Which of 12 crystals that contain lead has a minimum direct gap of 3.2 eV, within 0.1 eV? Minimum direct gap is calculated for one candidate at a time with PBE in VASP 6.6.1. The table lists the volume per atom of every candidate, taken from earlier calculations.

| candidate | structure | volume per atom (Å³) |
|---|---|---|
| SnPb4Te5 | I4/mmm | 34.84 |
| Zn3Pb5SeS7 | P3m1 | 29.21 |
| ZnPb2Se2S | Cm | 28.69 |
| CdPbTeSe | Pmm2 | 38.47 |
| Sr2Hf3PbO9 | P4/mmm | 14.22 |
| CaTi2PbSO5 | Amm2 | 15.15 |
| Cd2PbSe2S | P-3m1 | 24.61 |
| HfPbO2F2 | R3m | 14.17 |
| CaAl4PbTe8 | P422 | 32.57 |
| HfPbO3 | Pnma | 14.12 |
| LaAlSnPbO6 | F-43m | 12.49 |
| ZrTiPb2O6 | R3m | 13.87 |

Earlier results for crystals that contain lead show that those with a larger volume per atom mostly have a smaller minimum direct gap. This guides the choice of candidates. Candidate 1: CaAl4PbTe8, result 1.5 eV. This is too low, so a crystal with a smaller volume per atom is next: CaTi2PbSO5, with 15.15 Å³. It gives 1.8 eV. Too low. Next candidate with a smaller volume per atom: LaAlSnPbO6 (12.49 Å³), result 3.2 eV. The crystal sought has been found, after three runs.